We seek, among 11 crystals that contain selenium, a crystal whose minimum direct gap equals 3.008 eV to within 0.090 eV. Each candidate is computed in turn with HSE06 in the unnamed code. Before the present calculations, each structure was relaxed with r2SCAN.

Each candidate's mean atomic mass, available beforehand, is tabulated below.

| candidate | mean atomic mass (u) |
|---|---|
| Cd5Se4S (R3m) | 91.0 |
| SnPb2TeSe2 (Immm) | 136.4 |
| MgPb2Te2Se (I4/mmm) | 128.8 |
| AlPSe2S2 (C2) | 46.7 |
| Mg2SeS (I-42d) | 39.9 |
| GaPSe2S2 (C2) | 53.8 |
| ZnCu2SiSe4 (I-4) | 67.1 |
| InPSe2S2 (C2) | 61.3 |
| Cd3Se2S (C2/m) | 87.9 |
| Cd4HgTe3Se2 (R3m) | 119.1 |
| ZnCdSe2 (R3m) | 83.9 |

The choice of candidates relies on a trend from earlier results for crystals that contain selenium: a higher mean atomic mass mostly goes with a smaller minimum direct gap. First in line is Cd4HgTe3Se2, with a minimum direct gap of 0.721 eV. Next is GaPSe2S2, whose mean atomic mass of 53.8 u is lower. Its result is 3.009 eV. Since this agrees with the target of 3.008 eV, the search ends with this crystal.